## Finding the pressure that gives Al2B2AsN3 (Pmm2) a chosen change in volume per atom

We want to know at which pressure the change in volume per atom of Al2B2AsN3 (Pmm2) comes to -8.9 %, allowing a deviation of 0.8 %. Calculations with rVV10 in the unnamed plane-wave code give the answer. Calculations are available at 2, 4, 6 and 8 GPa and at no other settings.

As a starting point, we take 4 GPa. The result is -10.5 %.

We are below the target, but one run cannot tell us the direction. A second run at 6 GPa gives -13.7 %.

The value moved in the wrong direction, so we try 2 GPa, on the opposite side. It gives -6.3 %.

The target -8.9 % lies between the results for 2 GPa and 4 GPa, which are neighbouring settings, but neither result is within the tolerance. The closest is 4 GPa, with -10.5 %. A straight line between the two results reaches the target at about 3.2 GPa.